Target: a lattice parameter a of 6.340 Å (tolerance 0.003 Å) for Co3MoSi3Ge (R3), adjusted through the pressure. Method: LDA, CP2K. The computed settings are restricted to 0, 2, 4 and 6 GPa.

The search starts at 0 GPa, with a result of 6.362 Å. The value obtained so far is too high, and pressure usually shortens the lattice parameters. The search therefore moved to 4 GPa, where the result is 6.319 Å.

From a straight line through the previous two runs, the target is expected at about 2.0 GPa. The next run was therefore made at 2 GPa and gives 6.340 Å. The result agrees with the target of 6.340 Å within the tolerance, so no further runs were made.